This search finds the biaxial strain in the (10-10) plane for which WSiC2 (P3m1) reaches an in-plane stress of −10.8 GPa, with a tolerance of 1.0 GPa. Runs use PET-MAD-S 1.6 in UPET. Calculations can be set up at -2.4, -1.2, +1.2 and +2.4 % and at no other settings.

Starting at −1.2 % gives −5.4 GPa.

More stretching needs more tensile stress. As the value is too high, −2.4 % is the next setting to try. It gives −11.1 GPa.

With this result inside the tolerance, the search ends. It took two runs.

The interpolated setting for exactly −10.8 GPa is about −2.34 %.